This search asks which of 11 crystals that contain silicon reaches a volume per atom of 15.54 Å³, with a tolerance of 0.60 Å³. The calculations use LDA in CP2K 2026.2 and treat the candidates one by one.

To guide the search, we use the mean atomic mass, which is already known for every candidate and is listed in the following table.

```
candidate	structure	mean atomic mass (u)
Co2Ni2Si3Ge	Pm	49.0
ZrTiSi2	P2_1/m	48.8
SiGeSn2	P-4m2	84.5
Si6GeSn	Pm	45.0
Si7Ge	R3	33.7
Mg2SiGeN4	Pc	25.7
Cu2HgSiTe4	Ama2	108.3
MnCo2Si	Heusler	50.2
Ni3Si5Sb	P3m1	48.7
SiPbSb2	R3m	119.7
Zr2CuAgSi4	P-4m2	58.3
```

Earlier results for crystals that contain silicon show that those with a higher mean atomic mass mostly have a larger volume per atom as well, and we can use this to guide our choice.

Our first choice is Mg2SiGeN4. Its volume per atom turns out to be 10.97 Å³.

This is too low, so we next try a crystal with a higher mean atomic mass: Ni3Si5Sb, whose mean atomic mass is 48.7 u. It gives 14.22 Å³.

From a linear estimate based on the last two results, the target lies at a mean atomic mass of about 58.0 u. Among those left, Zr2CuAgSi4 is nearest (58.3 u) and gives 15.53 Å³.

This crystal therefore meets the target of 15.54 Å³ within the tolerance, and the search stops after three runs.